Finding the share of Cd replaced by Zn at which CdCN2 (R-3m) reaches a chosen mean nearest-neighbour distance

This part asks at which share of Cd replaced by Zn the mean nearest-neighbour distance of CdCN2 (R-3m) comes to 1.511 Å, with a tolerance of 0.003 Å. To answer this, calculations were run with PET-OMat-S in UPET. Only a fixed set of settings is available for the runs, namely 0, 33.3, 66.7 and 100 %.

The first run, at 0 %, gives 1.529 Å. Since the first result was too high and it came from the setting at the very end of the range, the search had to move in the only direction left. This led to 66.7 %, which gave 1.494 Å. From the last two runs, a straight line would reach the target near 34 %. Since the nearest available setting is 33.3 %, the next run uses it and gives 1.512 Å. This is within the tolerance of the target, so the search ends here.